Which of 11 crystals that contain cobalt reaches a transverse speed of sound of 3.247 km/s, within 0.050 km/s? We answer by computing candidates in turn with PET-OMat-S in UPET.

Each candidate is listed with its known mean atomic mass.

\begin{tabular}{lrr}
\hline
candidate & structure & mean atomic mass (u) \\
\hline
AlCoRu & Cmcm & 62.33 \\
MnFe2CoNi8 & P4mm & 57.93 \\
Hf2CoPd3Si4 & P-4m2 & 84.75 \\
Al3Co & R-3m & 34.97 \\
CoPd3B4 & Pm & 52.68 \\
Ta4Co4NiRu & P4/mmm & 111.93 \\
Co5Ru3 & P-6m2 & 74.73 \\
Co2Ni & I4/mmm & 58.85 \\
CrCoTe4 & P2\_1/c & 103.55 \\
Co2P & antifluorite & 49.61 \\
CoCu2Pt & P4mm & 95.28 \\
\hline
\end{tabular}

The choice of candidates follows a trend in earlier results for crystals that contain cobalt. There, a higher mean atomic mass mostly comes with a lower transverse speed of sound.

The search begins with CoCu2Pt. Its transverse speed of sound is 2.435 km/s. Since the value is below the target, we try Co2Ni, with a lower mean atomic mass of 58.85 u. This gives 3.248 km/s. It matches 3.247 km/s within the tolerance. The search ends after two runs.